Matching a prescribed band gap within a set of crystals of space group Pmc2_1

The question here is which of 10 crystals of space group Pmc2_1 has a band gap of 1.366 eV, within 0.080 eV. The band gap is calculated for one candidate at a time with rSCAN in GPAW. Structural relaxation had already been done with r2SCAN, and the calculations use those structures.

Listed below is the mean atomic mass of each candidate, which is already known.

| candidate | mean atomic mass (u) |
|---|---|
| Pt2SiGe | 122.72 |
| TaSbO5 | 54.67 |
| TaVGe4 | 87.07 |
| GaAlP2 | 39.66 |
| GaAlAs2 | 61.64 |
| GaAlSb2 | 85.06 |
| Pd2SiGe | 78.39 |
| TaVO5 | 44.56 |
| AlGaBi2 | 128.67 |
| AlGaPN | 35.42 |

Earlier results for crystals of space group Pmc2_1 show that those with a higher mean atomic mass mostly have a smaller band gap. This guides the choice among the candidates.

With TaVO5 as the first candidate, the result is 1.902 eV.

With the value too high, TaSbO5 follows, having a higher mean atomic mass of 54.67 u. It gives 2.056 eV.

Against the rule of thumb, TaSbO5 lands further from the target, which shows that mean atomic mass alone does not decide the outcome. The search goes on. Next comes Pd2SiGe, chosen for its higher mean atomic mass of 78.39 u because the last result was too high, and it yields 0.000 eV.

The last two results, joined by a straight line, point to a mean atomic mass of about 62.63 u. With 61.64 u, GaAlAs2 comes closest of the remaining candidates. Its result is 1.396 eV.

This crystal is therefore the one that was sought.